Target: a change in volume per atom of 1.9 %, within 0.1 %. Candidates: 10 zinc-doped crystals that contain oxygen. Each is calculated in turn with PBE, using VASP 6.6.1. Each candidate's distance to the site's neighbours, as found in earlier calculations, is given in the table.

| candidate | crystal structure | defect | mean distance to neighbours (Å) |
|---|---|---|---|
| GaInO3 | R32 | Zn-doped, cell of 40 atoms | 2.177 |
| LaScAlBiO6 | R3 | Zn-doped, cell of 40 atoms | 2.103 |
| Mg4GeSnO8 | P3m1 | Zn-doped, cell of 28 atoms | 2.259 |
| ScAlIn2O6 | R3 | Zn-doped, cell of 40 atoms | 2.100 |
| LiNiO2 | I4_1/amd | Zn-doped, cell of 32 atoms | 2.047 |
| NaLiTaNbO6 | R3 | Zn-doped, cell of 40 atoms | 2.255 |
| InHO2 | Pmn2_1 | Zn-doped, cell of 32 atoms | 2.150 |
| LiCuO | I4/mmm | Zn-doped, cell of 36 atoms | 2.350 |
| ScGaO3 | R-3 | Zn-doped, cell of 40 atoms | 2.171 |
| ScFeBi2O6 | R3 | Zn-doped, cell of 30 atoms | 2.277 |

The choice uses a trend from earlier results for zinc-doped crystals that contain oxygen: where the distance to the site's neighbours is larger, the change in volume per atom is mostly smaller.

Zn-doped ScFeBi2O6 is calculated first and gives −4.4 %. The value falls short of the target, so the choice moves to a smaller distance to the site's neighbours. Zn-doped LiNiO2 (2.047 Å) gives 2.2 %. By a straight line through the last two points, the target lies near a distance to the site's neighbours of 2.057 Å. Zn-doped ScAlIn2O6, with 2.100 Å, comes closest and gives 1.7 %. All three runs are done, and none gives the wanted crystal. By the search rule and the results, its distance to the site's neighbours should be between 2.047 Å and 2.100 Å, but no untried candidate falls there. The closest result was 1.7 %, for Zn-doped ScAlIn2O6.